Using PBEsol in the unnamed code, I calculate the formation energy of one candidate at a time until one of 12 crystals that contain oxygen reaches -1.271 eV/atom, within 0.080 eV/atom. I start from the volume per atom of each candidate, known from earlier calculations:

\begin{tabular}{lrr}
\hline
candidate & structure & volume per atom (Å³) \\
\hline
SrNiO3 & P6\_3mc & 11.843 \\
CaCdSi2O6 & C2/c & 12.155 \\
SrCuSeO & Cmcm & 19.714 \\
Al2O3 & Pbcn & 8.371 \\
KLiTa2O6 & Fm-3m & 12.396 \\
Gd4BiSbO4 & P4/mmm & 19.914 \\
LuAlO3 & R-3c & 9.854 \\
SrHfTi2O6 & Imm2 & 11.571 \\
AlInSn4O2 & P-6m2 & 21.195 \\
Zn4Cd3SnO8 & Cm & 13.716 \\
La3Ti2AlO9 & P4/mmm & 11.548 \\
Ba6Ni5O15 & R32 & 13.571 \\
\hline
\end{tabular}

Among crystals that contain oxygen, a larger volume per atom mostly goes with a higher formation energy, as earlier results show. This tells me which candidate to try.

1. My first calculation is for Ba6Ni5O15, and it gives -1.836 eV/atom.
2. That is too low, so I turn to a crystal with a larger volume per atom: Zn4Cd3SnO8, whose volume per atom is 13.716 Å³. It gives -1.235 eV/atom.

That matches the target of -1.271 eV/atom, and I stop after two runs.